## Selection from films that contain phosphorus by surface energy

Among 12 films that contain phosphorus, one with a surface energy of 3.8 J/m² to within 0.1 J/m² was sought. Candidates were calculated one at a time with r2SCAN in VASP. Listed below is the mean nearest-neighbour distance for each candidate, as known from earlier calculations.

```
candidate,crystal structure,film,mean nearest-neighbour distance (Å)
P3N5(100),Imm2,6.5 Å,1.620
Cd2PI(11-20),P3m1,4.3 Å,2.554
Al2PN(11-20),R3m,6.9 Å,1.963
NiP2(001),C2/c,12.1 Å,2.177
Cd2P3I(001),C2/c,7.4 Å,2.462
OsP2(010),Pnnm,14.7 Å,2.256
BaCd2P2(10-11),P-3m1,10.3 Å,2.742
HfCu2P2(0001),P-3m1,6.1 Å,2.301
Ga3InAs2P2(010),Cm,6.0 Å,2.386
Al5SbAs2P2(010),Imm2,4.0 Å,2.363
AlP(110),zinc blende,5.8 Å,2.333
CoWP(001),Pnma,6.7 Å,2.235
```

Earlier results for films that contain phosphorus show that those with a larger mean nearest-neighbour distance mostly have a lower surface energy. This trend guided the choice of candidates.

For Cd2P3I(001), the first candidate, the result is 0.7 J/m². Below target. Next is P3N5(100), chosen for its smaller mean nearest-neighbour distance (1.620 Å), with the result 3.8 J/m². This matches 3.8 J/m² within the tolerance, and the search ends with this crystal.